Calculations with SevenNet-0 in SevenNet 0.13.0 were used to find the strain along [001] under uniaxial stress at which the density of LaB6 (Pm-3m) is 4.686 g/cm³, within 0.004 g/cm³. Only 0, +1, +2 and +3 % can be run, and nothing in between.

First run, at 0 %: 4.714 g/cm³.

The value so far is too high. Since stretching a crystal usually lowers its density, the next setting to try is +1 %, which gives 4.686 g/cm³.

That is close enough to 4.686 g/cm³ to be within the tolerance, so no further runs are needed.